## Finding the pressure at which Li4ZnCd3As4 (P-43m) reaches a target volume per atom

We determine at what pressure the volume per atom of Li4ZnCd3As4 (P-43m) comes to 18.22 Å³ within a tolerance of 0.08 Å³. The calculations are carried out with WC in GPAW. Runs are available at 0, 2, 4 and 6 GPa and at no other setting.

The search opens with a run at 0 GPa, which gives 19.43 Å³. As the current result is too high and pressure lowers the volume per atom, the search continues on the side this indicates, with 2 GPa. That run gives 18.78 Å³. A linear estimate based on the two latest runs puts the target near 3.7 GPa. Running at 4 GPa, the nearest available setting, we obtain 18.24 Å³. With 18.24 Å³ at 4 GPa, the target of 18.22 Å³ is met, and the search ends after three runs.